The aim is to find the biaxial strain in the (11-20) plane that brings the volume per atom of GaMo2C (P6_3/mmc) to 12.91 Å³ within 0.02 Å³, using r2SCAN calculations performed in GPAW 26.7.0. The available runs are restricted to the settings -3.6, -2.4, -1.2 and 0 %.

A first calculation at 0 % gives 13.21 Å³. As the current value is too high and stretching a crystal usually gives it more volume, the search moves to −1.2 %. The result there is 13.05 Å³. A linear estimate from the last two runs places the target near −2.3 %. The closest setting available, −2.4 %, yields 12.90 Å³. The value is within the tolerance of the target, so the search stops here, after three runs in total.